## A search among crystals of space group R3 for a given density

The goal was to identify which of 11 crystals of space group R3 has a density of 6.6 g/cm³ to within 0.1 g/cm³. For this purpose, the density was calculated with SevenNet-0 in SevenNet 0.13.0, one candidate after another.

Each candidate's mean atomic mass was known beforehand and is given in the table below.

```
candidate	mean atomic mass (u)
MgZn3Cd2O6	45.10
Sc3InO6	34.57
Ga5InSb6	99.50
GaCuSn2O6	46.67
MgZn4CdO6	41.19
Mg2Ge2N3Cl3	34.22
MgTi2ZnO6	28.14
Zr3Ge3N8	43.12
YGa2InO6	43.92
GaIn2BiO6	60.43
MgZrCdGeO6	39.66
```

Since earlier results for crystals of space group R3 show that a higher density is mostly found where the mean atomic mass is higher, the search was directed accordingly.

1. The first candidate, MgTi2ZnO6, gives a density of 4.4 g/cm³.
2. The value falls short of the target, and we therefore selected GaIn2BiO6, whose mean atomic mass of 60.43 u is higher. Its calculation gives 7.5 g/cm³.
3. A straight line through the last two results puts the target at a mean atomic mass of about 51.06 u. Of those left, GaCuSn2O6 comes nearest (46.67 u), and it gives 6.6 g/cm³.

This result, 6.6 g/cm³ for GaCuSn2O6, meets the target of 6.6 g/cm³ after three runs.